**Crystals that contain vanadium: selection by formation energy**

The aim was to find which of 9 crystals that contain vanadium had a formation energy of -0.5160 eV/atom, within 0.0200 eV/atom. The formation energy was calculated with PBE+D3(BJ) in VASP 6.6.1 for one candidate at a time. The following table records the mean nearest-neighbour distance of the candidates, taken from calculations made earlier.

```
candidate,mean nearest-neighbour distance (Å)
V2SeS3 (P3m1),2.355
V4Te2Se3S3 (Pm),2.430
VBiSe4 (P3m1),2.695
V2Sn2SeS7 (P3m1),2.479
VSn3Se2S6 (P2/m),2.522
V2Re2SeS7 (Pm),2.370
VNiS4 (P-6m2),2.292
ZrHfV2S8 (P2/m),2.412
VBiBr2N2 (Amm2),2.435
```

The choice of candidates was guided by earlier results for crystals that contain vanadium, in which the formation energy was mostly higher where the mean nearest-neighbour distance was larger.

The first calculation, for V2Sn2SeS7, yielded -0.6340 eV/atom. To raise the result, a candidate with a larger mean nearest-neighbour distance was selected, namely VSn3Se2S6 (2.522 Å). It gave -0.5195 eV/atom. The crystal was therefore the one sought, and the search concluded.